# Finding the share of Si replaced by Hf at which SiO2 (rutile) reaches a wanted volume per atom

Here I determine the share of Si replaced by Hf at which SiO2 (rutile) reaches a volume per atom of 7.89 Å³, within 0.20 Å³, by calculation with r2SCAN in the unnamed plane-wave code. The settings available to me are 0, 25, 50, 75 and 100 %, and nothing in between.

Starting at 50 %, I get 10.19 Å³. Since the result is too high and a single run shows no direction, I add a run at 25 %. It yields 9.02 Å³.

The straight line through the last two runs crosses the target at about 1 %. I therefore calculate at 0 %, the nearest setting, which yields 7.79 Å³. That is close enough to the target of 7.89 Å³, and I stop.